This record covers a search among 15 crystals that contain oxygen for an effective hole mass of 1.70 mₑ within 0.10 mₑ. The effective hole mass of each candidate was calculated individually, using r2SCAN in VASP.

The table below records the minimum direct gap of each candidate, as obtained in earlier calculations.

```
candidate    structure  minimum direct gap (eV)
HfSi2SnO8         Immm                     3.40
YNbO4           P2_1/c                     2.58
ZrHfO4         P-42_1m                     4.31
Rb3LiO2          Pn-3m                     1.48
BaTi3Pb2O9        Cmmm                     2.17
Ba2SrTeO6          R-3                     4.38
ScAl2BiO6           R3                     3.53
MgTiAl2O6       P4/mmm                     1.10
LiScPb2O6        P-31m                     2.05
KScTi2O6        P4/mmm                     2.30
ScTa2AlO8           P2                     4.30
MgZn2GaInO6         Pm                     1.38
La2YSc3O9       P4/mmm                     3.10
Ca8Bi3AsO2        Amm2                     1.60
TaAgO3           Fd-3m                     1.91
```

The candidates were ordered using a trend found in earlier results for crystals that contain oxygen: those with a larger minimum direct gap mostly had a larger effective hole mass.

1. The initial candidate, MgTiAl2O6, yielded an effective hole mass of 0.71 mₑ.
2. Since the value fell short of the target, BaTi3Pb2O9 was chosen for its larger minimum direct gap of 2.17 eV. The result was 0.65 mₑ.
3. BaTi3Pb2O9 did not follow the rule of thumb: its result moved away from the target. The minimum direct gap alone was therefore not decisive, and further candidates were calculated. To bring the value up, a larger minimum direct gap was needed. HfSi2SnO8, at 3.40 eV, was calculated and returned 1.54 mₑ.
4. A straight-line estimate through the two latest results pointed to a minimum direct gap near 3.62 eV. Among the candidates left, ScAl2BiO6 (3.53 eV) was closest. Its result was 1.64 mₑ.

The requirement was met, and no further crystals were examined.